Out of 8 crystals with the rock-salt structure we seek one whose electronic permittivity is 3.510 to within 0.100, computing the electronic permittivity for one candidate at a time with PBE+D3 in Quantum ESPRESSO 7.5. The following values of minimum direct gap come from earlier calculations on the candidates.

| candidate | minimum direct gap (eV) |
|---|---|
| CaS | 3.15 |
| CaSe | 2.96 |
| LiCl | 6.49 |
| SrS | 2.94 |
| LiBr | 5.10 |
| NaCl | 5.07 |
| SrTe | 2.41 |
| MgS | 3.76 |

Earlier results for crystals with the rock-salt structure show that those with a larger minimum direct gap mostly have a lower electronic permittivity. This guides the choice of the next candidate.

Starting with CaSe, the calculated electronic permittivity is 5.691. The result lies above the target, which points to a larger minimum direct gap. The next candidate is LiBr, with 5.10 eV, and it gives 3.489. This crystal is the one that was looked for, so the search ends here.